**ZrCo2Si2 (I4/mmm): choosing the biaxial strain in the (001) plane to reach a target mean nearest-neighbour distance**

The target is a mean nearest-neighbour distance of 2.3207 Å for ZrCo2Si2 (I4/mmm), with a tolerance of 0.0030 Å. We vary the biaxial strain in the (001) plane and calculate each setting with PET-OMAD-S in UPET. Only the settings -3, -1.5, 0, +1.5 and +3 % can be computed, and the search is restricted to these values.

Our starting point is 0 %, which gives 2.3494 Å.

The result so far is too high, and stretching a crystal usually moves its atoms apart. On that basis the search continues with -1.5 %, which returns 2.3345 Å.

Following a straight line through the last two runs leads to roughly -2.9 %. The closest available setting, -3 %, yields 2.3216 Å.

That is close enough to the target of 2.3207 Å, and the search stops after three runs.